### Search of crystals of space group R-3 that contain oxygen for a set value of bulk modulus

This section records a search among 8 crystals of space group R-3 that contain oxygen for one with a bulk modulus of 164.8 GPa, with a tolerance of 2.0 GPa. Candidates are calculated one after another with PBE using the unnamed code. Previous calculations give the volume per atom for each of the candidates. These values are set out in the table that follows.

| candidate | volume per atom (Å³) |
|---|---|
| MgMnO3 | 9.916 |
| MgSnO3 | 11.710 |
| HfFeO3 | 11.884 |
| MgGeO3 | 10.092 |
| Li2TaVO6 | 10.102 |
| Li2NbBiO6 | 11.570 |
| MgSiO3 | 9.062 |
| NaTaO3 | 13.341 |

Previous work on crystals of space group R-3 that contain oxygen shows that a larger volume per atom usually goes with a lower bulk modulus. Within crystals of space group R-3 that contain oxygen, this serves as a guide when choosing which candidate to calculate.

The search starts with HfFeO3, which gives 158.6 GPa. That falls short, so the next candidate is Li2NbBiO6, with a smaller volume per atom of 11.570 Å³. The calculation gives 118.8 GPa. With Li2NbBiO6 the result moves the wrong way, so the volume per atom is only a rough guide. The search continues from here. Since the result falls short of the target, MgMnO3 is chosen next for its smaller volume per atom of 9.916 Å³. Its value is 165.7 GPa. This crystal matches the target within the tolerance and is the one sought.